**Tuning the density of Fe2PtRu (P4/mmm) by biaxial strain in the (001) plane**

To find out which biaxial strain in the (001) plane brought the density of Fe2PtRu (P4/mmm) to 12.823 g/cm³ (within 0.010 g/cm³), I did a series of calculations in UPET 0.3.1 with PET-OMat-S. Only the settings -0.5, 0, +0.5 and +1 % were available for runs, so I could not check anything in between.

I started at 0 %, which gave 12.856 g/cm³. Since stretching a crystal usually lowers its density and the current value was too high, the next run went to +1 %. That run gave 12.754 g/cm³. A straight line through the last two runs reached the target at about +0.32 %. The nearest available setting was +0.5 %, which gave 12.804 g/cm³. Neither 0 % nor +0.5 % gave a result within the tolerance, although these two neighbouring settings straddled 12.823 g/cm³. Interpolating linearly between them gave about +0.32 %. Of the two, +0.5 % came closest with 12.804 g/cm³.